For NiPtSi2 (Pmc2_1), the strain along [010] under uniaxial stress is sought at which the mean nearest-neighbour distance equals 2.3176 Å within 0.0008 Å. All runs use PET-OMAD-S in UPET. The data cover the settings -3.6, -2.4, -1.2 and 0 % and no others.

At 0 %, the starting point, the result is 2.3230 Å. The value so far is too high. Since stretching a crystal usually moves its atoms apart, the next setting is −2.4 %, on the side this points to. It gives 2.3128 Å.

A straight line through the last two runs reaches the target at about −1.3 %. The nearest available setting is −1.2 %, which gives 2.3180 Å. The search is complete after three runs, since the result lies within the tolerance.

Listed in order of execution, the runs are as follows.

```
strain (%)  mean nearest-neighbour distance (Å)
0                                        2.3230
−2.4                                     2.3128
−1.2                                     2.3180
```